The goal here is to find the share of N replaced by C at which Ta3Nb4VN8 (Cm) has a shear modulus of 78.80 GPa, within 2.00 GPa. We answer this with MACE-MPA-0, using MACE. The set of allowed settings is limited to 25, 62.5, 75 and 100 %.

The search begins with a run at 25 %, which gives 124.93 GPa. The first run was made at an extreme setting, and the result was above the target. This leaves settings on one side only. We therefore try 62.5 % next and obtain 90.19 GPa. A linear estimate from the last two runs puts the target near 75 %. The nearest setting we can use is 75 %. It gives 84.03 GPa. We are closer now, but not yet there. Going further in the same direction, to 100 %, yields 79.67 GPa. This is within the tolerance, so the search ends after four runs.